Which of 9 crystals that contain selenium has a minimum direct gap of 1.21 eV, within 0.05 eV? The minimum direct gap is calculated for one candidate at a time, with HSE06+D3 in VASP. The volume per atom of each candidate is known from earlier calculations and is listed below.

\begin{tabular}{lrr}
\hline
candidate & structure & volume per atom (Å³) \\
\hline
Sc3SbTe4Se2 & Pm & 28.498 \\
MoSe2 & R3m & 20.142 \\
MgGa2Se4 & R-3m & 24.258 \\
SbAs3Te4Se2 & Pm & 27.173 \\
ScSiSe3 & P-31m & 24.896 \\
Sc2Sb2Te3Se3 & Pm & 28.434 \\
InSe & P-6m2 & 30.078 \\
Zn2Al2Se5 & P-3m1 & 22.372 \\
MgAl2Se4 & R-3m & 24.065 \\
\hline
\end{tabular}

Earlier results for crystals that contain selenium show that those with a larger volume per atom mostly have a smaller minimum direct gap. This guides the choice of candidates.

For MgGa2Se4, the first candidate, the calculated minimum direct gap is 1.32 eV. This is too high, so a crystal with a larger volume per atom is tried next: ScSiSe3, whose volume per atom is 24.896 Å³. It gives 2.01 eV. Against expectation, ScSiSe3 gives a value further from the target, so the volume per atom is only part of the picture. The search continues. Since the value is too high, we turn to InSe, with a larger volume per atom of 30.078 Å³. The result is 1.22 eV. That matches the target of 1.21 eV, so this is the crystal that was sought.